**Setting the biaxial strain in the (11-20) plane to get the target volume per atom for NbMoN2 (P-3m1)**

I wanted to find the biaxial strain in the (11-20) plane at which NbMoN2 (P-3m1) has a volume per atom of 10.565 Å³ (tolerance 0.020 Å³), so I ran VASP 6.6.1 with PBEsol at several settings. Of all the settings, only 0, +1, +2 and +3 % are open to me for runs.

The first calculation was at 0 %. It came out at 10.184 Å³. The last result was too low, and since stretching a crystal usually gives it more volume, +2 % was the sensible next setting. That run gave 10.435 Å³.

A straight line through the last two runs reaches the target at about +3.0 %. The nearest setting I could use was +3 %, and it gave 10.568 Å³. This is close enough to 10.565 Å³, and the search ended with that run.

For reference, this table lists every run from above in the order it was made.

| strain (%) | volume per atom (Å³) |
|---|---|
| 0 | 10.184 |
| 2 | 10.435 |
| 3 | 10.568 |